**Which of the crystals that contain aluminium has the wanted minimum direct gap**

Using GPAW with RPBE, the minimum direct gap is calculated for one of 11 crystals that contain aluminium after another, until one comes within 0.1 eV of 2.1 eV. The structures used here come from an earlier relaxation with PBEsol. Below is the mean atomic mass of each candidate, known beforehand.

| candidate | mean atomic mass (u) |
|---|---|
| Al5InAg6O12 (P-31m) | 45 |
| AlIn2As3 (P3m1) | 80 |
| AlBPN (Pmc2_1) | 21 |
| Al2GaSb3 (Cc) | 81 |
| Al2InN3 (P3m1) | 35 |
| Y2AlGaO6 (P-6m2) | 37 |
| InAlN2 (P4/mmm) | 42 |
| Al6Sb3As2P (Cm) | 59 |
| ScAlInN3 (Imm2) | 38 |
| SrZrAl2O6 (P4/mmm) | 33 |
| AlGa2Sb3 (Imm2) | 89 |

Among crystals that contain aluminium, a higher mean atomic mass has mostly gone with a smaller minimum direct gap in earlier results. That is a useful guide for picking the next candidate.

The first candidate is AlIn2As3, and its minimum direct gap comes out as 0.4 eV. Too low. Moving to a lower mean atomic mass, the next choice is ScAlInN3 (38 u), which yields 2.1 eV. The result falls within the tolerance, so this crystal is the answer and no more candidates need checking.